This entry searches 11 crystals that contain sulfur for a minimum direct gap of 0.46 eV within 0.08 eV. Each candidate is calculated in turn with revTPSS in VASP. The geometries were relaxed with PBE prior to these calculations. Each candidate with its known mean atomic mass:

```
candidate         mean atomic mass (u)
ZrS2 (I4_1/amd)                     52
Cd6Se5S (Cm)                        92
Mg2SeS (P3m1)                       40
ZnS (R3m)                           49
BaSrSO (R3m)                        68
LiInS2 (R3m)                        46
Cd3TeSeS (Imm2)                     96
BaPbSO (R3m)                        98
MgZn4Se2S3 (R3m)                    54
AlGaIn2S6 (R3)                      52
Pb7Se5S2 (Immm)                    136
```

In earlier results for crystals that contain sulfur, those whose mean atomic mass is higher mostly have a smaller minimum direct gap. The selection follows this rule, restricted to crystals that contain sulfur.

First candidate: AlGaIn2S6, giving 1.06 eV. The result exceeds the target. Next is BaSrSO, whose mean atomic mass is higher at 68 u, and it gives 2.50 eV. Contrary to the rule of thumb, BaSrSO moves the result away from the target, which shows that the mean atomic mass is not the only factor. The search continues. The next candidate, Pb7Se5S2, has a higher mean atomic mass of 136 u and gives 0.46 eV. The value lies within the tolerance, so this crystal is the answer to the search.